The task is to find which of 13 crystals of space group Pm has a bulk modulus of 42.87 GPa, within 2.00 GPa. The bulk modulus is calculated for one candidate at a time with PET-MAD-S 1.6+D3(BJ) in UPET.

For each candidate, the mean nearest-neighbour distance from earlier calculations is given in the following table.

```
candidate     mean nearest-neighbour distance (Å)
La2BrCl5                                   2.9497
ScSb3Te4Se2                                2.8076
In10SbAsP8                                 2.5562
Mg3Cd5Te8                                  2.7913
Sb4Te2Se3S                                 2.7886
SiGe4SnN8                                  1.8150
BiSb3Te3Se3                                2.9017
MgZn2CdTe4                                 2.6686
Ba5Sr3Zn4S12                               2.5880
Cd3HgSe3S                                  2.5926
Bi4S4BrCl3                                 2.7148
Bi4S4Br3Cl                                 2.7344
ZrTiS6                                     2.2877
```

For crystals of space group Pm, earlier results indicate that the bulk modulus is mostly lower where the mean nearest-neighbour distance is larger. This trend is used to select the next candidate.

The first candidate is Mg3Cd5Te8, with a calculated bulk modulus of 38.78 GPa.

With the value too low, the next choice is Bi4S4Br3Cl, whose mean nearest-neighbour distance of 2.7344 Å is smaller. The calculation gives 23.27 GPa.

The value for Bi4S4Br3Cl runs counter to the rule of thumb and moves away from the target. Factors other than the mean nearest-neighbour distance evidently contribute, and further candidates are examined. Since the value falls short of the target, the search moves to a smaller mean nearest-neighbour distance and takes Ba5Sr3Zn4S12 (2.5880 Å). Its result is 49.50 GPa.

The last two results, taken on a straight line, reach the target at a mean nearest-neighbour distance of approximately 2.6250 Å. The candidate closest to this value is Cd3HgSe3S (2.5926 Å), for which the result is 52.96 GPa.

Against the rule of thumb, Cd3HgSe3S lies further from the target than the previous candidate. The mean nearest-neighbour distance is therefore not the only factor, and the search goes on. Since the value exceeds the target, the search moves to a larger mean nearest-neighbour distance and takes MgZn2CdTe4 (2.6686 Å). Its result is 43.27 GPa.

This meets the target: MgZn2CdTe4 gives 43.27 GPa, after five runs.